The question here is at which share of K replaced by Rb the volume per atom of K2SeBr6 (I4/mmm) reaches 34.103 Å³, within 0.090 Å³, and we answer it with PET-OMat-S calculations in UPET. The calculations can only be carried out at 0, 25, 50, 75 and 100 %, so the answer has to come from among these settings.

A first run at 50 % comes out at 35.067 Å³. That is above the target. To see which way the value moves, we also ran at 100 % and obtained 35.888 Å³. That was the wrong direction. Going back to the other side, at 0 %, gives 34.156 Å³. That is close enough to the target of 34.103 Å³, and no further runs are needed.

Taken together, the calculations above make up the following sequence of runs.

```
share replaced (%),volume per atom (Å³)
50,35.067
100,35.888
0,34.156
```